Task: find the thickness of a film with (010) faces at which the electron affinity of CdSiN2 (Pna2_1) reaches 3.947 eV within 0.004 eV, using r2SCAN calculations in the unnamed code. The search is restricted to the settings 6.7, 10, 13.3 and 16.7 Å.

The run at 6.7 Å comes out at 3.978 eV.

Since the first run, at an end setting, already gave a value that is too high, only one side is left. Next: 10 Å, giving 3.948 eV.

This lies within the tolerance. Done after two runs.